### Search over biaxial strain in the (001) plane for a chosen volume per atom of NbAl3 (I4/mmm)

The volume per atom of NbAl3 (I4/mmm) depends on the biaxial strain in the (001) plane. The aim is a value of 15.849 Å³, within 0.030 Å³. The runs use MACE-MPA-0 in MACE 0.3.16. Calculations are available only at 0, +0.75, +1.5 and +2.25 %.

The starting point is 0 %. There the value is 15.473 Å³. A result that is too low calls for a change of setting. The change is chosen because stretching a crystal usually gives it more volume. +1.5 % is taken next. It yields 15.844 Å³. The target of 15.849 Å³ is reached within the tolerance. The search ends after two runs.